### Which pressure brings the mean nearest-neighbour distance of InTe (rock salt) to a set value

Using PBE in GPAW, we calculate the mean nearest-neighbour distance of InTe (rock salt) at several values of the pressure until it reaches 3.051 Å, within 0.004 Å. Here the available settings are 0, 1, 2, 3 and 4 GPa, and results exist for no others.

A first calculation at 0 GPa yields 3.132 Å. We know that pressure usually brings the atoms closer together. With the value so far too high, this tells us to continue with 1 GPa, and that run yields 3.108 Å. Taking the last two runs as points on a straight line puts the target at roughly 3.4 GPa. Running at 3 GPa, as near to that as the settings allow, gives 3.067 Å. A straight line through the last two runs reaches the target at about 3.8 GPa. The nearest available setting is 4 GPa, which gives 3.050 Å. Since this lies within the tolerance of the target value, we stop here, having made four runs in total.